## Locating a desired mean nearest-neighbour distance among crystals of space group P3m1

This search covered 11 crystals of space group P3m1 and sought a mean nearest-neighbour distance of 2.18 Å, within 0.03 Å. Each candidate was calculated individually with PET-OMat-S+D3(BJ) using UPET. For all candidates, the mean atomic mass was available beforehand and is listed below.

| candidate | mean atomic mass (u) |
|---|---|
| Zn3Se2S | 64 |
| Ga2SiTe | 74 |
| Sc2Ga3InN6 | 41 |
| Hg4TeSeS2 | 134 |
| ZnCd2Te2Se | 104 |
| AlGaIn2Se3S | 74 |
| MgGeN2 | 31 |
| LuCuPI | 99 |
| CdHg3S4 | 105 |
| W2Mo2Se5S3 | 88 |
| Si3GeC4 | 26 |

Candidates were chosen according to earlier findings for crystals of space group P3m1, in which a higher mean atomic mass mostly accompanied a larger mean nearest-neighbour distance.

First, 2.47 Å was obtained for W2Mo2Se5S3.

This result was too high, so a crystal with a lower mean atomic mass was taken next: Sc2Ga3InN6, with 41 u, gave 2.18 Å.

This crystal was therefore identified as the one sought, and the search ended after two runs.